Adjusting biaxial strain in the (010) plane to reach a target density in Ta3CN2 (Amm2)

This section reports on a search for the biaxial strain in the (010) plane at which Ta3CN2 (Amm2) attains a density of 13.90 g/cm³, with a tolerance of 0.01 g/cm³. All runs use PBEsol in Quantum ESPRESSO. It should be noted that results can be obtained only at 0, +0.5, +1 and +1.5 %.

The initial run was made at 0 % and produced 14.09 g/cm³. The value obtained so far is too high. Since stretching a crystal usually lowers its density, the next run was made at +1 %, which gives 13.90 g/cm³. The search is therefore complete, having required two runs in total.